Among 15 crystals of space group C2/c, which one comes to a band gap of 4.1 eV, within 0.2 eV? To find out, PBEsol calculations are run in CP2K, one crystal at a time. These values rest on structures relaxed earlier with r2SCAN. The mean atomic mass of each candidate is already known and is listed below.

| candidate | mean atomic mass (u) |
|---|---|
| NaLiNb2O6 | 31.17 |
| RhRu2 | 101.68 |
| CuSi2SnO6 | 33.44 |
| Al2SiO5 | 20.26 |
| Cd2As3I | 96.08 |
| LiNbO3 | 29.57 |
| YSc2In2N5 | 47.85 |
| SbO2 | 51.25 |
| CaCdSi2O6 | 30.47 |
| YNbO4 | 40.97 |
| Hf2N2O | 80.20 |
| PtP2 | 85.68 |
| BaN2 | 55.11 |
| NaNbO3 | 32.78 |
| CaZnSi2O6 | 25.76 |

For crystals of space group C2/c, earlier results suggest that mean atomic mass and band gap move in opposite directions: a higher mean atomic mass usually means a smaller band gap. This is how the candidates are chosen.

Candidate 1 is CaCdSi2O6. The calculation gives 3.5 eV.

That is below the target, so the next candidate has a lower mean atomic mass: Al2SiO5, at 20.26 u. It gives 5.8 eV.

A linear estimate through the last two points gives a mean atomic mass of about 27.81 u. The remaining crystal closest to that is LiNbO3, at 29.57 u. It comes out at 3.6 eV.

Through the last two results a straight line suggests a mean atomic mass near 27.45 u. CaZnSi2O6, at 25.76 u, is the nearest of the remaining candidates and gives 4.2 eV.

So this crystal meets the target 4.1 eV, and no further candidates need to be checked.